At which biaxial strain in the (111) plane does the mean nearest-neighbour distance of YN (rock salt) reach 2.414 Å, within 0.001 Å? Calculations with WC in GPAW 26.7.0 answer this. Only the values -1.5, -1, -0.5 and 0 % can be sampled in the calculations.

We start at 0 %. The result is 2.426 Å.

The last value was too high. It is known that stretching a crystal usually moves its atoms apart. This points to -1 % as the next setting. The run gave 2.414 Å.

This meets the target of 2.414 Å within the tolerance. The search ends.